# Adjustment of share of As replaced by Sb to reach a set volume per atom for GaAs (zinc blende)

The question was at which share of As replaced by Sb the volume per atom of GaAs (zinc blende) would be 23.856 Å³, with a tolerance of 0.300 Å³. It was answered by runs with PBE in the unnamed code. At no setting other than 0, 25, 50, 75 and 100 % was a run possible.

A first calculation at 75 % yielded 28.381 Å³. With the result too high and no direction yet known, the next run was placed at 50 %. It gave 26.801 Å³. A straight line through the last two runs reached the target at about 3 %. The nearest available setting, 0 %, gave 23.709 Å³. The result lay within the tolerance around the target of 23.856 Å³, so no further run was made.